The target is an elastic constant C11 of 24 GPa, within 5 GPa, among 12 crystals that contain silver. Each candidate is calculated in turn with SevenNet-l3i5, using SevenNet 0.13.0. The table lists the mean nearest-neighbour distance for each candidate, known from earlier calculations.

| candidate | mean nearest-neighbour distance (Å) |
|---|---|
| AgSbTeSe (P3m1) | 2.9587 |
| AlCoAg (half-Heusler) | 2.5666 |
| RbAgI2 (P-3m1) | 3.3105 |
| RbAgBr2 (P-3m1) | 3.1068 |
| Al2Cu3Ag3 (R-3m) | 2.5594 |
| Li2Zn2AgAu (P-6m2) | 2.6089 |
| MgZnAgGe (F-43m) | 2.8786 |
| Al7Co4Ag3 (P3m1) | 2.5318 |
| NiAg (R-3m) | 2.7382 |
| AlCo2Ag2Sb (P3m1) | 2.5371 |
| RbAgCl2 (P-3m1) | 2.9825 |
| EuAgO2 (R-3m) | 2.1378 |

Within crystals that contain silver, earlier results link a larger mean nearest-neighbour distance to a lower elastic constant C11 in most cases, which guides the choice of candidates.

NiAg comes first. Its elastic constant C11 is 223 GPa.

Too high a value calls for a larger mean nearest-neighbour distance. The candidate RbAgBr2, with 3.1068 Å, is calculated next and gives 26 GPa.

Here the crystal that was looked for is found, and no further candidates are needed.